Tuning the volume per atom of TiNbSi4 (F222) by strain along [100] under uniaxial stress

For TiNbSi4 (F222), we search for the strain along [100] under uniaxial stress that gives a volume per atom of 14.01 Å³ within 0.02 Å³. The runs use PBEsol in VASP. Calculations are available only at -1.6, -0.8, 0, +0.8 and +1.6 %.

The first run, at 0 %, gives 14.09 Å³.

The current result is too high. It is known that stretching a crystal usually gives it more volume. The search therefore moves to −0.8 %, which gives 14.01 Å³. The run at −0.8 % gives 14.01 Å³ and meets the target.